We search 12 films that contain oxygen for an ionisation energy of 6.93 eV within 0.10 eV. The ionisation energy of each candidate is calculated separately with PBE in the unnamed code.

We list the mean nearest-neighbour distance of the candidates in the table below. The values are taken from earlier calculations.

```
candidate         crystal structure                     film  mean nearest-neighbour distance (Å)
YTaO4(001)                     P2_1                   10.8 Å                                 2.03
SrMgO2(001)                    Pnma                   17.1 Å                                 2.12
GeSnO4(010)                    Cmmm                    6.6 Å                                 1.94
AlInCu2O4(11-20)              P-3m1                    4.7 Å                                 1.87
Zn4CdO5(10-10)                    –  14 Å, Cd at the surface                                 2.00
ScAl2InO6(010)               P2_1/c                   10.3 Å                                 1.85
MgZnO2(11-20)                  P3m1                    8.2 Å                                 1.94
TiO2(010)                      Pbca                    9.3 Å                                 1.85
Al2O3(100)                     C2/m                   11.6 Å                                 1.80
HfTiO4(001)                    P2/c                   10.3 Å                                 1.95
MgO(110)                  rock salt                   10.5 Å                                 2.07
Sr2HfRuO6(100)                 I4/m                    8.5 Å                                 2.07
```

The choice of candidates is guided by earlier results for films that contain oxygen. In these, the ionisation energy is mostly lower when the mean nearest-neighbour distance is larger.

The first candidate is HfTiO4(001), with an ionisation energy of 6.09 eV. Since the value is too low, AlInCu2O4(11-20) is taken next for its smaller mean nearest-neighbour distance of 1.87 Å. The result is 4.57 eV. The result for AlInCu2O4(11-20) moved away from the target, against the rule of thumb. The mean nearest-neighbour distance is therefore not all that counts. Since the value is too low, Al2O3(100) is taken next for its smaller mean nearest-neighbour distance of 1.80 Å. The result is 6.93 eV. This crystal is the one that was sought. Its value matches the target of 6.93 eV within the tolerance.